## The electron affinity of sheets that contain chlorine: finding a suitable crystal

Among 8 sheets that contain chlorine, we seek one whose electron affinity is 4.786 eV, to within 0.090 eV. Each candidate is calculated in turn with LDA, using GPAW 26.7.0. The structures on which these results rest had been relaxed with r2SCAN+D3(BJ) beforehand. Earlier calculations provide the band gap for every candidate. These values are collected below.

| candidate | form | band gap (eV) |
|---|---|---|
| CdCl2 | 5 layers | 3.353 |
| ScAlCl6 | single layer | 3.686 |
| AlCl3 | 3 layers | 5.250 |
| Cd3Br4Cl2 | single layer | 3.440 |
| BeCl2 | single layer | 6.193 |
| YCl3 | single layer | 4.747 |
| MgCl2 | 3 layers | 4.090 |
| AlClO | single layer | 5.836 |

Since earlier results for sheets that contain chlorine show that a larger band gap mostly accompanies a smaller electron affinity, we let the band gap guide the choice. We begin with AlClO, for which the calculation gives 2.153 eV. Since the value is too low, the next candidate should have a smaller band gap. We choose CdCl2 (3.353 eV), which gives 4.832 eV. The value is within the tolerance of the target, and this crystal is the one sought.